Can one of 11 crystals that contain strontium reach a longitudinal speed of sound of 5.78 km/s? A match within 0.10 km/s counts. We test candidates one after another with MACE-MPA-0, run in MACE 0.3.16. Here are the candidates with their mean atomic mass, which is already known.

| candidate | mean atomic mass (u) |
|---|---|
| SrLi8CdB4O12 (P2/m) | 19 |
| SrBr2 (fluorite) | 82 |
| Sr3PN (Pm-3m) | 62 |
| SrCd2P2 (P-3m1) | 75 |
| SrMgTe2 (P4/mmm) | 92 |
| Sr2HgBi2 (Ibam) | 159 |
| SrZr2PbO6 (Pmm2) | 57 |
| Sr3Ru2SnO9 (P4/mmm) | 49 |
| Sr5Sb3O12 (P-1) | 50 |
| Sr2CaSe3 (P-3m1) | 75 |
| Sr2MnAlO5F (Pmmm) | 36 |

For crystals that contain strontium, earlier results point one way. When the mean atomic mass is higher, the longitudinal speed of sound is mostly lower. That helps decide which candidate to try.

For Sr2MnAlO5F, the first candidate, the longitudinal speed of sound is 7.12 km/s. To bring the value down, we need a higher mean atomic mass. SrCd2P2 has 75 u and gives 4.33 km/s. A linear estimate points to a mean atomic mass near 55 u. The nearest remaining candidate is SrZr2PbO6, with 57 u. Its result is 5.55 km/s. Draw a straight line through the last two points. It reaches the target at a mean atomic mass of roughly 54 u. Sr5Sb3O12, at 50 u, is the closest match left. It gives 5.74 km/s. So the search has found its crystal. It took four runs.